The strain along [010] under uniaxial stress at which Sc5InN6 (P2/m) reaches a given density

To find the strain along [010] under uniaxial stress at which Sc5InN6 (P2/m) has a density of 5.00 g/cm³ (within 0.01 g/cm³), calculations were run with PBE using VASP 6.6.1. Within this data set, results can only be looked up at -1, 0, +1 and +2 %.

At +1 %, the first calculation gives 4.94 g/cm³.

The value so far is too low. Since stretching a crystal usually lowers its density, the next run uses 0 %, which gives 4.97 g/cm³.

A straight line through the last two runs reaches the target at about -1.0 %. The nearest available setting is -1 %, which gives 5.00 g/cm³.

Since this falls within the tolerance, the search is complete.